We set out to find which of 11 crystals that contain magnesium has a mean nearest-neighbour distance of 2.45 Å, within 0.03 Å, calculating the mean nearest-neighbour distance with LDA in GPAW for one candidate at a time.

We started from the known mean atomic mass of all candidates, given in the table below.

| candidate | structure | mean atomic mass (u) |
|---|---|---|
| LiMgP | half-Heusler | 20.74 |
| MgCuPdSn | F-43m | 78.25 |
| MgAlAg2 | Heusler | 66.76 |
| Mg4ZnCdO6 | P-3m1 | 30.92 |
| Mg4NiAg3Sb4 | P-43m | 80.55 |
| Mg2GaAuS4 | I-42m | 55.44 |
| MgZn2Se3 | I-4m2 | 65.33 |
| Mg3SiO | Pm-3m | 23.40 |
| MgTiBi2O6 | R-3 | 58.61 |
| MgHgTe2 | R3m | 120.02 |
| Mg2SeS | P3m1 | 39.91 |

Among crystals that contain magnesium, a higher mean atomic mass has generally gone together with a larger mean nearest-neighbour distance in earlier results, so the search was steered accordingly.

We began with Mg4ZnCdO6 and obtained a mean nearest-neighbour distance of 2.11 Å. The result was too low. We therefore chose a candidate with a higher mean atomic mass, MgAlAg2 with 66.76 u, and obtained 2.75 Å. Following a straight line through the previous two results, we looked for a mean atomic mass near 49.96 u. The best match left was Mg2GaAuS4, with 55.44 u, and it gave 2.34 Å. A linear estimate from the latest two points places the target at a mean atomic mass of about 58.48 u, and MgTiBi2O6, whose mean atomic mass of 58.61 u is closest among those left, gave 2.04 Å. The calculation for MgTiBi2O6 did not follow the rule of thumb and led away from the target, so the mean atomic mass cannot be the whole story. We pressed on with the remaining candidates. As that fell short of the target, MgZn2Se3 followed, a crystal with a higher mean atomic mass (65.33 u), and it gave 2.44 Å. With this result the sought crystal had been found, and no further candidates were examined.